The thickness of a film with (001) faces at which PtAs2 (C2/m) reaches a target work function

At which thickness of a film with (001) faces does the work function of PtAs2 (C2/m) reach 4.699 eV, within 0.006 eV? This is answered by calculations with PBEsol in GPAW. The possible settings for a run are limited to 5.5, 11, 16.6 and 22.1 Å, so the answer has to be found among these values.

Starting at 22.1 Å, the result is 4.728 eV. The value obtained at the extreme setting used first is too high. This leaves only the settings on one side to be examined, beginning with 11 Å, for which the calculation gives 4.674 eV.

Since the results at 11 Å and 22.1 Å bracket the target, 16.6 Å is chosen in between and yields 4.698 eV. That is within the tolerance, and no further run is needed.

The following table gathers the runs described so far, listed in the sequence in which they were performed.

```
thickness (Å),work function (eV)
22.1,4.728
11,4.674
16.6,4.698
```